### Steering SiC (wurtzite) towards a target volume per atom through the biaxial strain in the (10-10) plane

Our target is a volume per atom of 10.562 Å³ for SiC (wurtzite), within 0.030 Å³, and the setting to vary is the biaxial strain in the (10-10) plane. Each run is a PET-MAD-S 1.6 calculation in UPET. Any answer has to come from a short list, since runs are available at -1.2, 0, +1.2 and +2.4 % and nowhere in between.

We begin at +2.4 %, which yields 10.789 Å³. At this point the value is too high. It is well established that stretching a crystal usually gives it more volume, so 0 % is the sensible next step. It gives 10.372 Å³.

A straight line through the last two runs reaches the target at about +1.1 %. The nearest available setting is +1.2 %, which gives 10.577 Å³. Close enough to the target of 10.562 Å³, that result ends the search.